The task is to find, among 13 crystals that contain sulfur, one whose formation energy is -1.252 eV/atom within 0.050 eV/atom. Candidates are calculated one by one with TPSS, using VASP.

The following table gives the mean atomic mass, known already, for all candidates.

```
candidate,structure,mean atomic mass (u)
PbSO3,P2_1/m,57.5
Mg4Ta2S9,P-3c1,49.8
Sc2GaInS6,P-6m2,46.7
Zn2SeS,P3m1,60.4
Sn2SeS,P4/mmm,87.1
Hf2SN2,P-3m1,83.4
Pb2Se3S,Fmm2,113.9
Mg3CdS4,Cm,39.2
Sr2PdS3,Immm,63.0
MgS,P6_3mc,28.2
Hg3TeSeS,P3m1,140.1
Li3NbS4,P-43m,30.2
Tl3AsS3,R3m,112.0
```

Within crystals that contain sulfur, earlier results show the formation energy mostly rising as the mean atomic mass does, so that a higher mean atomic mass points to a higher formation energy. This guides the selection.

We begin with Sc2GaInS6, which gives -1.136 eV/atom. Above the target as it is, this result calls for a crystal with a lower mean atomic mass. The choice falls on Mg3CdS4, with 39.2 u, which gives -1.284 eV/atom. Since this falls within the tolerance, the search is complete and this crystal is the answer.